The question was which of 8 crystals of the CsCl type had a volume per atom of 11.2 Å³, within 0.8 Å³. We calculated the volume per atom one candidate at a time, with RPBE+D4 in the unnamed plane-wave code. We already had the mean atomic mass of all candidates. Here it is.

```
candidate	mean atomic mass (u)
InPd	111
WS	108
TlCl	120
CsI	130
LiAg	57
AlNi	43
PbTe	167
LiF	13
```

The choice followed earlier results for crystals of the CsCl type. In these, the volume per atom was mostly larger where the mean atomic mass was higher.

1. The first candidate was PbTe. Its volume per atom came out as 32.5 Å³.
2. This was too high. We picked WS, with a lower mean atomic mass of 108 u. The result was 13.1 Å³.
3. That was too high. So a crystal with a lower mean atomic mass came next: LiAg, with 57 u. It gave 15.3 Å³.
4. The result for LiAg moved away from the target. This went against the rule of thumb. So mean atomic mass was not all that counted. The search went on. With the value too high, the next choice is AlNi, whose mean atomic mass of 43 u is lower. The calculation gives 11.6 Å³.

That was within the tolerance, so this crystal was the one sought. No more crystals were tried.